### Screening crystals of three elements by volume per atom

The task is to find which of 12 crystals of three elements has a volume per atom of 25.375 Å³, within 0.600 Å³. The volume per atom is calculated for one candidate at a time, with r2SCAN in the unnamed code.

Each candidate's mean atomic mass is given in the following table.

<table>
<tr><th>candidate</th><th>structure</th><th>mean atomic mass (u)</th></tr>
<tr><td>Ba3Bi2O6</td><td>I4/mmm</td><td>84</td></tr>
<tr><td>RbTaO3</td><td>Amm2</td><td>63</td></tr>
<tr><td>ZrTi2C3</td><td>I4/mmm</td><td>37</td></tr>
<tr><td>Al4PN3</td><td>P3m1</td><td>23</td></tr>
<tr><td>LiCuS</td><td>P4/nmm</td><td>34</td></tr>
<tr><td>In5CuSe8</td><td>F-43m</td><td>91</td></tr>
<tr><td>Ga2In5P7</td><td>R3m</td><td>66</td></tr>
<tr><td>GaInTe3</td><td>P6_3/mmc</td><td>113</td></tr>
<tr><td>CaCuN</td><td>P6_3/mmc</td><td>39</td></tr>
<tr><td>MgSiO3</td><td>Imm2</td><td>20</td></tr>
<tr><td>LaVO4</td><td>I4_1/amd</td><td>42</td></tr>
<tr><td>Si4Se7S</td><td>C2</td><td>58</td></tr>
</table>

Among crystals of three elements, a higher mean atomic mass mostly goes with a larger volume per atom. Earlier results show this. The choice of candidate follows from it.

First candidate: CaCuN. The calculation gives 13.241 Å³. Too low. The next pick is Ba3Bi2O6, whose mean atomic mass is higher, at 84 u. The result is 19.332 Å³. The result is below the target. So a crystal with a higher mean atomic mass comes next: GaInTe3, at 113 u. It yields 32.281 Å³. The last two results define a straight line. It reaches the target at a mean atomic mass of roughly 98 u. In5CuSe8, at 91 u, is the nearest remaining crystal. It yields 25.529 Å³. This is the crystal sought. The search is complete.